# Tuning the maximum zone-centre vibration frequency of SnO2 (C2/m) by share of Sn replaced by Zr

To establish the share of Sn replaced by Zr at which the maximum zone-centre vibration frequency of SnO2 (C2/m) equaled 822 cm⁻¹ to within 4 cm⁻¹, a series of HSE06 calculations was run in the unnamed plane-wave code. Only the settings 0, 25, 50, 75 and 100 % were available for the calculations.

At 25 %, the initial run resulted in 884 cm⁻¹. The value so far was too high, so a second calculation was performed at 75 % to determine the direction. This gave 849 cm⁻¹.

The previous step moved toward the target without reaching it. A run further along, at 100 %, yielded 822 cm⁻¹. This met the target of 822 cm⁻¹ within the tolerance, completing the search after three runs.